The target was an ionisation energy of 6.7 eV, with a tolerance of 0.1 eV, and the candidates were 9 films with (010) faces. Each run used LDA in CP2K 2026.2 and covered a single candidate. The band gap of each candidate was already known from earlier calculations and is listed below.

```
candidate,crystal structure,film,band gap (eV)
NaNO2(010),Imm2,10.8 Å,1.929
Mg3Zn2O5(010),Immm,6.4 Å,2.348
GeSnS2(010),Cm,7.8 Å,0.740
SnSiO4(010),Cmmm,9.7 Å,1.505
Ga2S3(010),Cc,6.3 Å,1.847
Ga2In3As2P3(010),Imm2,4.0 Å,1.252
KClO3(010),–,"8 Å, O at the surface",4.825
Sn3Te2Se(010),C2/m,13.1 Å,0.388
SnPb4Se5(010),R-3m,8.6 Å,0.699
```

Among films with (010) faces, earlier results showed that the ionisation energy was mostly higher where the band gap was larger. The search followed this trend.

The first candidate was GeSnS2(010), whose ionisation energy came out as 4.8 eV.

The value lay below the target, so the search moved to a larger band gap. For NaNO2(010), with 1.929 eV, the calculation gave 6.4 eV.

According to a straight line through the two latest points, the target corresponded to a band gap near 2.152 eV. We chose Mg3Zn2O5(010), whose band gap of 2.348 eV came closest, and obtained 5.3 eV.

The rule of thumb failed for Mg3Zn2O5(010), whose result moved away from the target. Since band gap evidently did not settle the matter alone, we carried on. Since the value was below the target, the search moved to a larger band gap with KClO3(010), at 4.825 eV, which gave 6.7 eV.

For KClO3(010), the calculation gave 6.7 eV, which met the target of 6.7 eV.